Calculations with MACE-MPA-0 in MACE 0.3.16 are used to find the pressure at which CrMoN2 (P-3m1) has a volume per atom of 9.17 Å³, to within 0.01 Å³. The choice is limited to 0, 2, 4 and 8 GPa, because runs were possible only at these settings.

We start at 0 GPa, which gives 9.26 Å³. Up to this point the value was too high. It is known that pressure lowers the volume per atom, so the search moved to 2 GPa and obtained 9.22 Å³. A linear estimate based on the last two runs points to about 4.5 GPa. We therefore run at 4 GPa, the closest available setting, and obtain 9.17 Å³. This result, 9.17 Å³ at 4 GPa, lies close enough to 9.17 Å³, and the search stops here.